### Setting the effective hole mass of NaLuTi2O6 (Amm2) by adjusting the pressure

Which pressure brings the effective hole mass of NaLuTi2O6 (Amm2) to 1.510 mₑ, give or take 0.007 mₑ? The calculations below, done with PBE in VASP, settle it. Runs were only possible at 0, 2.5, 5 and 7.5 GPa, so the answer is limited to those points.

At 7.5 GPa, the first calculation comes out at 1.429 mₑ. With the first run at the end of the range already too low, the search could only move one way. Running 5 GPa gave 1.473 mₑ.

Drawing a straight line through the last two points puts the target near 2.9 GPa. At 2.5 GPa, the closest setting available, the result is 1.512 mₑ. With that, the target is met within tolerance and no further runs are needed.